The aim is to find the share of Hf replaced by Zr at which HfO2 (P4_2/nmc) has a lattice parameter c of 5.2357 Å to within 0.0010 Å, using PET-MAD-S 1.6 in UPET. We can carry out calculations at 0, 25, 50, 75 and 100 %, and at no other settings.

At 75 % the result is 5.2287 Å. The value is below the target. With only one point the direction is unclear, so a second run at 100 % was made, giving 5.2359 Å. This is close enough to 5.2357 Å, and the search ends after two runs.